At which biaxial strain in the (001) plane does the volume per atom of TiSi3C4 (P-4m2) reach 10.841 Å³, within 0.030 Å³? This is answered with PBEsol calculations in Quantum ESPRESSO 7.5. Runs are available only at -2, -1, 0, +1 and +2 %.

First run, at +1 %: 11.091 Å³.
The result so far is too high, and stretching a crystal usually gives it more volume. This points to -1 %, which gives 10.830 Å³.
This is within tolerance. The search ends.
Interpolation between runs puts exactly 10.841 Å³ at about -0.92 %.